Aim of this series: the biaxial strain in the (0001) plane giving TaNbAg2O6 (R3) a volume per atom of 12.12 Å³ within 0.03 Å³, found from runs with PBEsol in VASP. The runs were limited to 0, +1.5, +3 and +4.5 %. No other settings were possible.

The series began at 0 %, with a result of 11.97 Å³.

So far the result was too low. It is known that stretching a crystal usually gives it more volume. On that basis +1.5 % was chosen next. It gave 12.13 Å³.

This result was close enough to the target of 12.12 Å³, within the tolerance, and the search was finished.

Interpolated between runs: exactly 12.12 Å³ at about +1.41 %.